**Screening crystals of space group P-4m2 that contain nitrogen by elastic constant C33**

Among 9 crystals of space group P-4m2 that contain nitrogen, I search for an elastic constant C33 of 130.61 GPa within 10.00 GPa, using PET-OMAD-S in UPET for one candidate after another. From earlier calculations, I already have the mean nearest-neighbour distance for every candidate:

| candidate | mean nearest-neighbour distance (Å) |
|---|---|
| TiAlN2 | 1.9276 |
| ScAl2Ga3N6 | 1.9380 |
| B2PN | 1.7306 |
| In2SbN | 2.3785 |
| Ni2HN | 1.7286 |
| In2PN | 2.2931 |
| GaBN2 | 1.7027 |
| Ni2NCl | 1.9568 |
| Al2AsN | 2.0889 |

Earlier results for crystals of space group P-4m2 that contain nitrogen show that those with a larger mean nearest-neighbour distance mostly have a lower elastic constant C33. I used this to choose among the candidates.

I start with TiAlN2, whose elastic constant C33 comes out at 269.39 GPa. That is too high, so I take a crystal with a larger mean nearest-neighbour distance next: Al2AsN, with 2.0889 Å. It gives 163.90 GPa. Since the value is above the target, I choose In2PN, whose mean nearest-neighbour distance is larger at 2.2931 Å. Its result is 125.43 GPa. It matches the target of 130.61 GPa, so the search ends with this crystal.